Among 15 crystals with the wurtzite structure, a crystal with a transverse speed of sound of 1.4 km/s is sought, with a tolerance of 0.1 km/s. Each candidate is calculated in turn, using PET-MAD-S 1.6 in UPET 0.3.1. The table below gives the known mean atomic mass for every candidate.

```
candidate  mean atomic mass (u)
BeTe                      68.31
HgS                      116.33
LaTe                     133.25
InP                       72.90
AlN                       20.49
GaAs                      72.32
HgTe                     164.09
InSb                     118.29
ZnS                       48.72
ZnTe                      96.49
GaSb                      95.74
VN                        32.47
ZnO                       40.69
CdS                       72.23
GeSn                      95.67
```

Within crystals with the wurtzite structure, earlier results show a trend. Those whose mean atomic mass is higher mostly have a transverse speed of sound that is lower. This trend guides which candidate is taken next. The search starts with BeTe, which gives 2.7 km/s. Since the result is too high, HgS is chosen next for its higher mean atomic mass of 116.33 u. It yields 1.3 km/s. With 1.3 km/s, HgS lies within the tolerance. This took two runs.